Choosing the pressure to tune the lattice parameter c of ZnSnN2 (R3m)

At which pressure does the lattice parameter c of ZnSnN2 (R3m) reach 16.4829 Å, within 0.0200 Å? Calculations with SevenNet-0 in SevenNet answer this. We can run at 0, 3, 6 and 9 GPa and at no other setting.

First result: 16.7299 Å, at 0 GPa.

So far the result is too high, and pressure usually shortens the lattice parameters. The search therefore moves to 6 GPa, with 16.4869 Å. The result is within tolerance, which ends the search after two runs.